We look for a crystal among 11 crystals of space group P2/m whose Young's modulus is 177.65 GPa, to within 10.00 GPa. Each candidate is calculated in turn, using PET-OMat-S in UPET. The table below gives the formation energy of each candidate, taken from earlier calculations.

| candidate | formation energy (eV/atom) |
|---|---|
| MnFe2CoPd2 | -0.021 |
| Ti3Al2Cu | -0.293 |
| Al2CoNi | -0.619 |
| Ta8NbWC10 | -0.538 |
| CuAuPd | -0.079 |
| W3MoSi8 | -0.371 |
| CoNiMo2Si8 | -0.207 |
| Ti3VAl6Ni2 | -0.433 |
| PdSnTe2S2 | -0.199 |
| Fe3CoPt8 | -0.210 |
| Co2NiAuSn4 | -0.117 |

For crystals of space group P2/m, earlier results link the formation energy and the Young's modulus. Where the formation energy is higher, the Young's modulus is mostly lower. This guides the selection. We start with Fe3CoPt8. The calculation gives 229.18 GPa. This is too high. A crystal with a higher formation energy is next: Co2NiAuSn4, with -0.117 eV/atom. It gives 101.60 GPa. The target is estimated at a formation energy of about -0.172 eV/atom by a straight line through the last two points, and PdSnTe2S2, with -0.199 eV/atom, is the closest remaining choice. It gives 40.91 GPa. The result for PdSnTe2S2 moved away from the target, against the rule of thumb. So formation energy is not all that counts. Since the value is too low, a crystal with a lower formation energy comes next. That is CoNiMo2Si8, at -0.207 eV/atom, and it yields 181.20 GPa. This matches the target of 177.65 GPa within the tolerance. It is the crystal that was sought.